For 9 crystals of space group P4/mbm, the question is which one reaches a formation energy of −3.5482 eV/atom within 0.0400 eV/atom. One candidate after another is calculated with MACE-MPA-0+D3(BJ), using MACE.

Each candidate's mean nearest-neighbour distance, from earlier calculations, appears in the table below.

| candidate | mean nearest-neighbour distance (Å) |
|---|---|
| NaSbO3 | 2.07 |
| LiTaO3 | 2.06 |
| Sr2HfTiO6 | 2.12 |
| NaTaO3 | 2.09 |
| SrZrO3 | 2.21 |
| Sr2ZrHfO6 | 2.19 |
| SrHfO3 | 2.19 |
| SrTiO3 | 2.12 |
| NaNbO3 | 2.10 |

For crystals of space group P4/mbm, earlier results indicate that the formation energy is mostly lower where the mean nearest-neighbour distance is larger. This trend guides the choice.

1. As a starting point, SrHfO3 is calculated, giving a formation energy of −3.6394 eV/atom.
2. Since the result falls short of the target, the next candidate is Sr2HfTiO6, with a smaller mean nearest-neighbour distance of 2.12 Å. Its result is −3.5111 eV/atom.

The result matches the target of −3.5482 eV/atom within the tolerance, so this is the crystal that was looked for.